Selecting from crystals that contain zirconium for a required band gap

Among 11 crystals that contain zirconium, we search for one whose band gap is 3.47 eV within 0.10 eV. The candidates are calculated one by one with r2SCAN, using the unnamed code. We took the structures as relaxed with PBE and did not relax them again. The table below lists the mean atomic mass of each candidate, which is already known.

```
candidate,mean atomic mass (u)
ZrHfN (Pmn2_1),95
ZrSnO4 (P2_1),46
ZrCdSeC (P3m1),74
ZrW5N6 (P-31m),91
ZrWSi (P-62m),101
SrZrGa2Ag2 (Imm2),89
Zr2HfGeO8 (Pmm2),47
ZrGa2WO8 (Amm2),45
ZrFe2WO8 (Amm2),43
Mg2ZrHfS6 (R3),51
Zr2TiSe6 (Immm),78
```

In crystals that contain zirconium, as earlier results show, the band gap mostly decreases as the mean atomic mass becomes higher. This served as our guide in the search.

Our first candidate, ZrGa2WO8, gives a band gap of 3.76 eV. Too high, so we move to a higher mean atomic mass. The candidate Mg2ZrHfS6 has 51 u and gives 2.02 eV. The next candidate is chosen with a straight line through the last two results, which meets the target at a mean atomic mass of about 46 u. This is closest to ZrSnO4 (46 u), which gives 3.50 eV. That matches the target of 3.47 eV, and the search stops after three runs.